We are looking for a formation energy of −0.23 eV/atom, within 0.04 eV/atom, among 10 crystals that contain selenium. The formation energy is calculated for one crystal at a time, with r2SCAN in GPAW. The candidates and their known mean atomic mass are as follows.

```
candidate    structure  mean atomic mass (u)
Ca4As2Se         P-6m2                  55.6
ZnCd5Se4S2          R3                  84.0
Sr3Te2Se         P-6m2                  99.5
NaIn2AgSe4         I-4                  84.5
HfTiSe4         P2_1/m                  90.4
ZnCd2HgSe4          Pm                 100.8
Cu2HgPbSeS3         Cm                  88.8
Hg3Te2Se        C222_1                 156.0
SnPb2Te2Se        Imm2                 144.5
Cd3SeS2         Cmc2_1                  80.1
```

Among crystals that contain selenium, a higher mean atomic mass has mostly gone with a higher formation energy in earlier results, which tells us where to look. We start with Cu2HgPbSeS3, which gives −0.31 eV/atom. This is too low, so a crystal with a higher mean atomic mass is chosen next: HfTiSe4, with a mean atomic mass of 90.4 u. It gives −1.28 eV/atom. The result for HfTiSe4 moved away from the target, against the rule of thumb. So the mean atomic mass is not all that counts here. Since the result is too low, SnPb2Te2Se comes next. Its mean atomic mass of 144.5 u is higher. The calculation gives −0.46 eV/atom. Being below the target, the result points to a higher mean atomic mass. For Hg3Te2Se (mean atomic mass 156.0 u), the calculation gave −0.24 eV/atom. This crystal meets the target, and we have found it after four runs.